# Using the biaxial strain in the (001) plane to bring the in-plane stress of BaMoO4 (I4_1/a) to a wanted value

Using VASP and HSE06, we search for the biaxial strain in the (001) plane at which BaMoO4 (I4_1/a) reaches an in-plane stress of -3.573 GPa within 0.300 GPa. Calculations are available only at the following settings: -3, -1.5, +1.5 and +3 %.

Starting at +1.5 %, the calculation yields 1.408 GPa. The value so far is too high. Because more stretching needs more tensile stress, the next setting should lie on the side this indicates, so we try -3 %. It gives -3.566 GPa. We have reached the target of -3.573 GPa within the tolerance, so we stop.